### Which thickness of a film with (001) faces gives MgO (rock salt) the band gap I wanted

Here the goal is a band gap of 3.609 eV for MgO (rock salt), to within 0.010 eV, by adjusting the thickness of a film with (001) faces. I did the calculations with PW91 in GPAW. The crystal structures come from a prior PBE relaxation. Runs are only possible at 4.3, 8.5, 12.8 and 17 Å, so I'll stick to those.

I started at 17 Å and got 3.634 eV.

With the first run placed at one end of the range of settings and its result too high, all remaining candidates lie on a single side. Among them, 12.8 Å comes next, and it gives 3.610 eV. Since this is within the tolerance, I ended the search here.